Among 14 crystals that contain zinc, a minimum direct gap of 5.1 eV (tolerance 0.2 eV) is sought. Each candidate is calculated in turn with LDA using VASP. Before these calculations, all structures were relaxed with r2SCAN.

The following table gives the known mean atomic mass of every candidate.

| candidate | structure | mean atomic mass (u) |
|---|---|---|
| InGaZnO4 | R3m | 45 |
| ZnSnAsP | Cc | 72 |
| ZnGeO3 | R-3 | 37 |
| HfZnO3 | R-3 | 58 |
| ZnGa2SnN4 | I-42m | 47 |
| ZnSn2O3 | C2/m | 58 |
| ZnPbF4 | Cmc2_1 | 58 |
| MgZnTe2 | R3m | 86 |
| ZnCd2Te2Se | Imm2 | 104 |
| CaZnF4 | I4_1/a | 30 |
| HfZnGa2N4 | I-42m | 55 |
| ZnGeO3 | R3c | 37 |
| Zn4SiGeO8 | P3m1 | 35 |
| Zn2CdSe3 | P3m1 | 80 |

For crystals that contain zinc, previous results link a higher mean atomic mass to a smaller minimum direct gap in most cases, which informs the next choice.

For HfZnGa2N4, the first candidate, the minimum direct gap comes out as 2.7 eV. This is too low, so the next candidate has a lower mean atomic mass: CaZnF4, with 30 u. It gives 5.1 eV. This crystal meets the criterion, so no further candidates are checked.